# A chosen in-plane stress for H2C6S2I2O (P-1), reached by varying the biaxial strain in the (100) plane

The target for H2C6S2I2O (P-1) is an in-plane stress of 0.15 GPa, within 0.03 GPa. The setting to find is the biaxial strain in the (100) plane, and r2SCAN+rVV10 calculations in the unnamed code are used for it. Calculations can be done at -1, -0.5, +0.5 and +1 % and at no other setting.

At +1 %, the result is 0.24 GPa. The value so far is too high. Since more stretching needs more tensile stress, the next setting to try is -0.5 %. It gives -0.17 GPa. A straight line through the last two runs reaches the target at about +0.67 %. The nearest available setting is +0.5 %, which gives 0.17 GPa. Good enough. The search is finished.